Which crystal has a band gap of 2.301 eV, within 0.060 eV? There are 11 crystals that contain indium to choose from. We calculate the band gap for one at a time, with MS2 in VASP. Before these calculations, the structures had been relaxed with PBEsol.

The mean atomic mass is known in advance for each crystal. Here are the values.

| candidate | structure | mean atomic mass (u) |
|---|---|---|
| AlGa2InO6 | P-3m1 | 37.7 |
| YIn3N4 | Pmmm | 61.2 |
| GaInS3 | R32 | 56.1 |
| GaInO3 | R32 | 46.5 |
| Al7InN8 | P4/mmm | 26.0 |
| GaIn6P7 | R3m | 69.7 |
| Y2Sc2InN5 | P1 | 45.3 |
| AlGaIn2O6 | R3 | 42.2 |
| InAlSb2 | R3m | 96.3 |
| AlInO3 | Cm | 38.0 |
| Y2AlIn2N5 | R-3m | 50.4 |

To choose, we look at earlier results for crystals that contain indium. There, a smaller band gap mostly goes with a higher mean atomic mass.

We start with GaIn6P7. The result is 0.919 eV. This is too low. So we pick a crystal with a lower mean atomic mass: AlInO3, with 38.0 u. It gives 2.279 eV. The search ends here, since this crystal is the one we looked for.